Finding the biaxial strain in the (001) plane that gives Si2CO6 (C2) a target band gap

The aim here is to find the biaxial strain in the (001) plane at which Si2CO6 (C2) has a band gap of 7.12 eV, within 0.01 eV, using r2SCAN+D3(BJ) calculations in VASP. The permitted settings are fixed at 0, +0.5, +1 and +1.5 %, and no other values can be requested.

The first run, at 0 %, gives 7.18 eV. The first run used a setting at the end of the available range, and its result was too high. Only settings on one side therefore remain, and the next to try is +1 %, which gives 7.11 eV. That is within the tolerance of the target value, and no further runs are needed.